At which share of Nb replaced by Mo does the lattice parameter c of NbN (WC type) reach 2.8570 Å, within 0.0010 Å? Calculations with PBEsol in the unnamed plane-wave code answer the question. Calculations are available only at 0, 5.56, 12.5 and 25 %.

At 5.56 %, the first calculation gives 2.8528 Å. This is below the target. One run does not show which way to go, so a second run is made at 0 %. It gives 2.8565 Å. That is close enough to the target of 2.8570 Å, and the search stops here.